Which of 12 crystals of space group Pnnm has a density of 3.8 g/cm³, within 0.2 g/cm³? I calculated the density with PBE in CP2K, one candidate at a time.

For every candidate, the mean atomic mass is already known:

```
candidate  mean atomic mass (u)
CaCl2                        37
RuS2                         55
FeTe2                       104
AuSe2                       118
OsAs2                       113
RuTe2                       119
MgGe2B2                      38
RuAs2                        84
Co2C                         43
RuP2                         54
MnS2                         40
RuSe2                        86
```

Earlier results offer a useful hint for crystals of space group Pnnm. Those with a higher mean atomic mass mostly also have a higher density, so I chose with that in mind.

1. The search opens with RuSe2, whose density turns out to be 7.6 g/cm³.
2. The result is above the target, so I picked CaCl2, whose mean atomic mass is lower at 37 u. It gives 2.1 g/cm³.
3. By a straight line through the last two points, the target should lie at a mean atomic mass near 52 u. I chose RuP2 (54 u) and got 6.1 g/cm³.
4. The linear estimate from the last two results is a mean atomic mass of about 44 u. Co2C, with 43 u, is nearest among those left and gives 7.9 g/cm³.
5. With Co2C, the value went the wrong way despite the rule of thumb. Clearly the mean atomic mass is not the whole story, and the search continues. Since the value is too high, I chose MgGe2B2, with a mean atomic mass of 38 u, which is lower. The result is 3.9 g/cm³.

This is the crystal I was looking for, and the search ends after five runs.